**Basal-plane phonon-limited resistivity at 300 K across crystals that contain zirconium: looking for a match**

Using r2SCAN in the unnamed plane-wave code, I compute the basal-plane phonon-limited resistivity at 300 K of one candidate after another among 9 crystals that contain zirconium until one is at 20.0 μΩ cm to within 1.0 μΩ cm.

Here is the Fermi velocity of each candidate, as known from earlier work:

| candidate | structure | mean Fermi velocity (×10⁵ m/s) |
|---|---|---|
| ZrHfC2 | P-6m2 | 6.27 |
| ZrTiN2 | R3m | 4.45 |
| Zr2PC | P-3m1 | 3.28 |
| Zr2TiAl | P4/mmm | 3.31 |
| ZrWC2 | P-6m2 | 3.06 |
| ZrHfCN | P3m1 | 5.60 |
| ZrNbSi | P3m1 | 4.70 |
| ZrVC | R3m | 3.21 |
| ZrHfN2 | R-3m | 8.56 |

For crystals that contain zirconium, earlier results suggest that when the Fermi velocity is higher, the basal-plane phonon-limited resistivity at 300 K is mostly lower. That guides my next pick.

Candidate 1 is ZrHfN2. Result: 17.9 μΩ cm. Too low. I moved to ZrHfC2, whose Fermi velocity is lower (6.27 ×10⁵ m/s), and got 18.5 μΩ cm. The result is below the target, so I picked ZrNbSi, with a lower Fermi velocity of 4.70 ×10⁵ m/s. Result: 19.9 μΩ cm. Good enough: this crystal meets the target, and it took three runs.